**Comparing point defects in crystals that contain selenium against a target change in volume per atom**

The aim is to find, among 9 point defects in crystals that contain selenium, a crystal with a change in volume per atom of -0.57 % within 0.09 %. Candidates are calculated one after another with rev-vdW-DF2 in VASP. Earlier calculations give the distance to the site's neighbours for every candidate, as shown in the table.

| candidate | crystal structure | defect | mean distance to neighbours (Å) |
|---|---|---|---|
| Mo4Te3Se4S | P3m1 | Sc-doped, cell of 36 atoms | 2.7377 |
| TiPtTe2Se2 | P-3m1 | 12.5% Br | 2.7101 |
| MoTeSe | P-3m1 | P-doped, +1.2% biaxial strain in the (0001) plane, cell of 24 atoms | 2.4291 |
| Pt3TeSe2S3 | Cm | In-doped, cell of 27 atoms | 2.7294 |
| PtSn2SeS5 | P3m1 | Cr-doped, cell of 36 atoms | 2.4230 |
| WMoSe3S | P3m1 | P-doped, cell of 24 atoms | 2.4291 |
| Pt3Se5S | P3m1 | In-doped, cell of 36 atoms | 2.6753 |
| NbMoSe2S2 | P-6m2 | Cr-doped, cell of 24 atoms | 2.4642 |
| TaWSe4 | P-3m1 | Cl-doped, cell of 36 atoms | 2.5341 |

Among point defects in crystals that contain selenium, a larger distance to the site's neighbours mostly goes with a larger change in volume per atom, according to earlier results. The search uses this to choose the next candidate.

First in line is In-doped Pt3Se5S, with a calculated value of 1.30 %. Since the value is too high, we turn to Cl-doped TaWSe4, with a smaller distance to the site's neighbours of 2.5341 Å. The result is -0.51 %. With this result, the search has found its crystal after two runs.